We are looking for a maximum zone-centre phonon frequency without LO shift of 237.07 cm⁻¹, within 20.00 cm⁻¹, among 12 crystals of space group P-3m1. The maximum zone-centre phonon frequency without LO shift is calculated for one crystal at a time, with MACE-MPA-0 in MACE 0.3.16. For each candidate, the mean nearest-neighbour distance is known from earlier calculations and is shown in the table.

| candidate | mean nearest-neighbour distance (Å) |
|---|---|
| NiPtS2 | 2.451 |
| AuRhSn2 | 2.730 |
| SrNb2Pb3O9 | 2.146 |
| YGa2N3 | 2.219 |
| ScAlCu2O4 | 1.906 |
| VCrAs2 | 2.510 |
| CuMo2 | 2.696 |
| Nb2RuN3 | 2.181 |
| NiRu2 | 2.621 |
| Ti3Al2Mo | 2.701 |
| BaSr2Sn3O9 | 2.223 |
| RuMo2Si6 | 2.428 |

This trend holds for crystals of space group P-3m1 in earlier results: a larger mean nearest-neighbour distance mostly comes with a lower maximum zone-centre phonon frequency without LO shift. It helps us decide which candidate to try.

Starting with AuRhSn2, we get 174.83 cm⁻¹. Being below the target, the result points to a smaller mean nearest-neighbour distance. For NiRu2 (mean nearest-neighbour distance 2.621 Å), the calculation gave 206.83 cm⁻¹. A straight line through the last two results puts the target at a mean nearest-neighbour distance of about 2.518 Å. Of the remaining candidates, VCrAs2 comes nearest (2.510 Å), and it gives 237.35 cm⁻¹. This crystal fits the target, and the search is done.